We looked among 11 crystals that contain tin for one whose elastic constant C44 came to 84.1 GPa, within 3.0 GPa, calculating one candidate after another with SevenNet-0 in SevenNet. Below are the candidates together with their formation energy, as found in earlier calculations.

| candidate | structure | formation energy (eV/atom) |
|---|---|---|
| SiSn3O8 | R-3 | -1.7331 |
| SnO2 | I4_1/amd | -1.6237 |
| Cu5Au3Sn8 | P-3m1 | -0.1012 |
| SiGeSn2 | P3m1 | 0.1005 |
| CuAgHgSnTe4 | I-4 | -0.1885 |
| CaTi2SnO6 | Fm-3m | -2.6690 |
| Sc2SnPbO6 | R3 | -2.4604 |
| TiSnPb2O6 | Fm-3m | -1.8676 |
| VCr2Sn | Heusler | 0.1013 |
| Cs2SnPbF6 | P4/mmm | -2.4822 |
| MgSnAs2 | R3m | -0.2887 |

Among crystals that contain tin, a higher formation energy had mostly gone together with a lower elastic constant C44 in earlier results. The search made use of this.

The search began with CuAgHgSnTe4, which gave 11.7 GPa.

Since the value was below the target, CaTi2SnO6 was tried next, with a lower formation energy of -2.6690 eV/atom. The result was 83.7 GPa.

This was the crystal in question, since its value lay within the tolerance of the target.